Find the pressure that brings the volume per atom of BaSrNb2O6 (P4/mmm) to 12.247 Å³ within 0.060 Å³. Calculations use r2SCAN in GPAW. Only 0, 5, 10 and 20 GPa may be used as settings for the runs.

Run 1 at 0 GPa: 13.435 Å³. The current result is too high. Given that pressure lowers the volume per atom, 5 GPa is the sensible next choice, and it yields 13.094 Å³. A straight line through the two latest results meets the target near 17.4 GPa, so the next run is at 20 GPa: 12.286 Å³. The result agrees with the target of 12.247 Å³ within the tolerance, so no further runs are needed.